At which biaxial strain in the (001) plane does the band gap of GeS2 (P4_2/nmc) reach 1.111 eV, within 0.010 eV? We answer this with LDA calculations in ABINIT 10.8.3. The structures used here come from a prior relaxation with PBE+D3(BJ). We can run calculations at -4.5, -3, -1.5 and 0 %, and at no other settings.

We start at 0 %, which gives 0.841 eV. With the first run already at an end of the range and its value too low, there was just one direction left to go. Moving that way to -1.5 % gave 0.946 eV. A linear estimate through the two most recent results points to about -3.9 %. At -4.5 %, the nearest setting available, we get 1.113 eV. The result falls within the tolerance, which completes the search in three runs.